Crystals of space group P3m1 and their band gaps: finding the one we needed

Here the task was to find, among 13 crystals of space group P3m1, a crystal with a band gap of 0.682 eV (tolerance 0.060 eV). We worked through them one by one with PBE calculations in FLEUR. We did not relax the structures in these runs. That had been done beforehand with PBEsol. This was the mean atomic mass we already knew for each candidate:

| candidate | mean atomic mass (u) |
|---|---|
| Zn4TeSeS2 | 66.5 |
| In4AuPd3 | 121.9 |
| MgSiN2 | 20.1 |
| In4Sb3P | 106.9 |
| Cu2PtRh | 106.3 |
| La2LuScO6 | 59.4 |
| MgCdTe2 | 98.0 |
| TiSiC2 | 25.0 |
| Cd2HgSeS2 | 94.8 |
| MnNiPt | 102.9 |
| B3SbAs2 | 50.7 |
| BePb2SeS2 | 94.4 |
| TiWSi | 86.6 |

Earlier results for crystals of space group P3m1 showed that those with a higher mean atomic mass mostly had a smaller band gap. We used that to guide the choice.

1. The search began with TiSiC2, at 1.062 eV.
2. That was too high, so the next crystal had a higher mean atomic mass. It was B3SbAs2, with 50.7 u, and it gave 0.699 eV.

So this crystal was the one, and the search ended.